Screening of films that contain arsenic for a specified ionisation energy

Which of the 12 films that contain arsenic has an ionisation energy of 5.06 eV, within 0.03 eV? To answer this, candidates were calculated one after another with rSCAN in VASP. All calculations were carried out on structures relaxed beforehand with PBEsol.

Prior calculations have established the band gap of all the candidates, and we summarise them as follows.

```
candidate        crystal structure    film  band gap (eV)
ZnSiAs2(110)                 I-42d   7.9 Å          0.732
Al4GaAs5(100)                 Imm2   8.0 Å          1.430
Al5As2P3(100)                 Imm2   7.9 Å          1.607
Ga3Sb2As(100)                I-4m2   4.2 Å          0.971
AlInAs2(11-20)                 R3m   8.3 Å          1.449
AlIn2SbAs2(010)               Imm2   8.6 Å          0.931
B2SbAs(11-20)                  R3m   8.9 Å          0.442
Al3SbAs2(100)                 Imm2   8.3 Å          1.279
GaAs(10-10)               wurtzite  13.8 Å          1.171
Al2AsP(100)                 Pmn2_1   9.9 Å          1.171
Ga2AsP(010)                     Cm  11.7 Å          1.528
AlGaSbAs(11-20)                R3m   6.3 Å          0.224
```

The selection relied on a trend seen in earlier results for films that contain arsenic, in which a larger band gap usually accompanies a higher ionisation energy.

The search started with AlInAs2(11-20), yielding 5.48 eV.

To lower the value, a candidate with a smaller band gap was selected. AlIn2SbAs2(010), with 0.931 eV, gave 4.95 eV.

Fitting a straight line to the last two results suggests a band gap of roughly 1.039 eV. Ga3Sb2As(100), at 0.971 eV, is the closest of the candidates left and gave 5.04 eV.

As the value lies within the tolerance, this is the crystal sought, found after three runs.